We sought the biaxial strain in the (11-20) plane at which InAs (wurtzite) had a mean nearest-neighbour distance of 2.6653 Å, within 0.0010 Å, and answered the question with PET-OMat-S in UPET. No settings other than -1, -0.5, 0, +0.5 and +1 % could be used for the runs.

At +0.5 %, the first calculation yielded 2.6833 Å. So far the result had been too high. It is known that stretching a crystal usually moves its atoms apart. The search therefore moved to -0.5 %, and this gave 2.6721 Å. A linear estimate from the last two runs placed the target near -1.11 %. The run was made at the nearest available setting, -1 %, and gave 2.6648 Å. With this value inside the tolerance, the search was complete after three runs.